**The work function of films that contain silicon: finding a match to a target**

The task: find which of 12 films that contain silicon reaches a work function of 4.958 eV, within 0.070 eV, calculating one candidate at a time with PBEsol in VASP.

The table lists the mean nearest-neighbour distance of each candidate from earlier calculations.

| candidate | crystal structure | film | mean nearest-neighbour distance (Å) |
|---|---|---|---|
| CaSi(001) | Cmcm | 13.5 Å | 2.7271 |
| NiRh2Si2(0001) | – | 10 Å, Ni at the surface | 2.3468 |
| TiTaSi4(100) | C2/m | 13.6 Å | 2.5223 |
| ZrWSi2(010) | Pmc2_1 | 10.0 Å | 2.5063 |
| CoNiSi4(100) | Pmmn | 5.7 Å | 2.2932 |
| SrHfRu4Si4(010) | C2/m | 4.1 Å | 2.4184 |
| NdRh2Si2(100) | I4/mmm | 4.0 Å | 2.4497 |
| CoNi2Si6(110) | Immm | 9.3 Å | 2.2856 |
| CoIrSi2(100) | P2_1 | 9.1 Å | 2.3087 |
| HfSi(100) | Pnma | 13.7 Å | 2.5454 |
| TaSi2(0001) | P6_422 | 6.6 Å | 2.5872 |
| NbWSi4(100) | Cmmm | 4.6 Å | 2.5114 |

Earlier results for films that contain silicon show that those with a larger mean nearest-neighbour distance mostly have lower values of work function. This guides the choice.

The first candidate is NiRh2Si2(0001), with a work function of 4.611 eV. The value is too low, so CoNi2Si6(110) is tried next for its smaller mean nearest-neighbour distance of 2.2856 Å. It gives 4.981 eV. This is the crystal that was looked for, and the search ends.